**Finding the strain along [111] under uniaxial stress that gives GaCo (CsCl type) the wanted density**

We want to find the strain along [111] under uniaxial stress at which GaCo (CsCl type) has a density of 9.007 g/cm³, give or take 0.007 g/cm³. To find it, we run PBE in VASP. The set of possible runs is limited to -1.6, -0.8, 0, +0.8 and +1.6 %.

So first we try 0 %. That gives 8.930 g/cm³.

The value so far is too low. We know that stretching a crystal usually lowers its density, so the next setting should lie on the side that corrects this. That points to -1.6 %, which gives 9.003 g/cm³.

That meets the target of 9.007 g/cm³ within the tolerance. The search took two runs in total.